### Selecting among crystals that contain rhodium by density

The question is which of 10 crystals that contain rhodium has a density of 5.869 g/cm³, within 0.200 g/cm³. The density is calculated with PBE in GPAW, one candidate at a time. The mean atomic mass of each candidate is already known and listed below.

```
candidate	structure	mean atomic mass (u)
Al5Cu2Ag2Rh	Cm	58
HgRhPb4	I422	189
MnRh	CsCl type	79
RhSe2	Pa-3	87
Al3Cu3Rh2	P-6m2	60
Al2RhRu	P2/m	64
Al3CuRh	P-3m1	49
AlRh	NiAs type	65
CaZrRh6Si4	P6/mmm	72
Cu2Rh	I4/mmm	77
```

Earlier results show a trend among crystals that contain rhodium: the mean atomic mass and the density mostly rise together, so a higher mean atomic mass points to a higher density. The candidates are chosen accordingly.

The first candidate is HgRhPb4, with a density of 11.992 g/cm³. The next candidate, AlRh, has a lower mean atomic mass of 65 u, chosen because the last result was too high. Its result is 7.514 g/cm³. Since the result exceeds the target, the next choice is Al3CuRh, whose mean atomic mass of 49 u is lower. It yields 5.301 g/cm³. A straight line through the last two results puts the target at a mean atomic mass of about 53 u. Of the remaining candidates, Al5Cu2Ag2Rh comes nearest with 58 u and gives 6.088 g/cm³. After four runs, the search stops short of its aim. The accumulated results and the guiding rule place the mean atomic mass of the wanted crystal between 49 u and 58 u. None of the remaining candidates lies in that interval, and the nearest value obtained was 6.088 g/cm³, for Al5Cu2Ag2Rh.